**Finding a wanted longitudinal speed of sound among crystals that contain arsenic**

Using PBE+D3(BJ) in CP2K, I calculate the longitudinal speed of sound of one candidate at a time until one of 16 crystals that contain arsenic reaches 3.84 km/s, within 0.10 km/s. I start from the volume per atom of each candidate, known from earlier calculations:

| candidate | structure | volume per atom (Å³) |
|---|---|---|
| Sn4As3P | Pm-3m | 23.29 |
| In3AsP2 | P3m1 | 26.74 |
| AlInAsP | Pmm2 | 24.18 |
| In4AsP3 | P-43m | 26.54 |
| AlAs | Pa-3 | 20.88 |
| Al4As3P | P-4m2 | 22.16 |
| InBAs2 | P-4m2 | 20.39 |
| AlIn2As3 | P3m1 | 26.65 |
| AlGaSbAs | Pm | 25.99 |
| CdSnAs2 | I-42d | 28.62 |
| B2SbAs | P-4m2 | 15.67 |
| InAs | zinc blende | 28.80 |
| AlAs | zinc blende | 22.91 |
| SnAs | rock salt | 23.86 |
| BAs | zinc blende | 13.63 |
| Cd2AsCl | P3m1 | 29.28 |

For crystals that contain arsenic, earlier results suggest that the longitudinal speed of sound is mostly lower where the volume per atom is larger. I let this guide the search. The first candidate is SnAs. Its longitudinal speed of sound comes out as 4.26 km/s. The result lies above the target. Next I take AlGaSbAs, with a larger volume per atom of 25.99 Å³, and obtain 4.78 km/s. The rule of thumb fails for AlGaSbAs: its result lies further from the target. So the volume per atom is only part of the picture, and I keep searching. Since the value is too high, I choose a crystal with a larger volume per atom, namely Cd2AsCl at 29.28 Å³. Its result is 2.89 km/s. A linear estimate based on the last two results points to a volume per atom of about 27.63 Å³. With 26.74 Å³, In3AsP2 is the closest candidate left. It gives 4.47 km/s. From the last two results, a straight line suggests a volume per atom near 27.75 Å³. I take CdSnAs2, the nearest of those left at 28.62 Å³, and obtain 3.86 km/s. This crystal meets the requirement, so no further candidates need to be checked.